## A crystal with the wanted band gap among crystals that contain zinc

We looked for a crystal with a band gap of 1.934 eV, give or take 0.050 eV, among 12 crystals that contain zinc. Candidates were calculated one by one with PBE in VASP. Here is the formation energy for each candidate, taken from earlier calculations.

```
candidate	structure	formation energy (eV/atom)
BaCaLiMgZn2	Pm	-0.118
Zn2HgSe2S	Imm2	-0.525
Mg2Zn3Te4Se	R3m	-0.645
Zn6TeSe5	P3m1	-0.646
Mg4ZnTe3S2	R3m	-0.955
ZnAl3GaCdO8	P-1	-2.164
Zr3HfNb2Zn6	Cmm2	-0.095
Lu2Zn17	R-3m	-0.188
ZnPb3Se3S	R3m	-0.452
Zn3CdO4	P-43m	-1.301
MgZn5Sn2Te8	P3m1	-0.384
ZnAl2FeNi2	Pm	-0.406
```

Earlier results for crystals that contain zinc show that those with a higher formation energy mostly have a smaller band gap. This helps decide which candidate to try next.

The first candidate is Zn3CdO4, with a band gap of 0.290 eV.

The result is below the target, so the next candidate should have a lower formation energy. ZnAl3GaCdO8, with -2.164 eV/atom, comes out at 1.926 eV.

So this is the crystal we were looking for.